The aim here is to find the pressure for which In4SiO8 (C2/m) has a change in volume per atom of -4.754 %, to within 0.400 %. Calculations were carried out with VASP 6.6.1 at the PBEsol level. Runs are available at 4, 8, 12 and 16 GPa and at no other settings.

The initial setting of 12 GPa results in -10.393 %. The value is too low. A further run at 8 GPa was needed to determine the direction of the trend, and gives -7.976 %. From the last two runs, a linear estimate puts the target at approximately 2.7 GPa. At 4 GPa, the closest available setting, the value is -5.003 %. As this falls within the tolerance, the search stops, having taken three runs in total.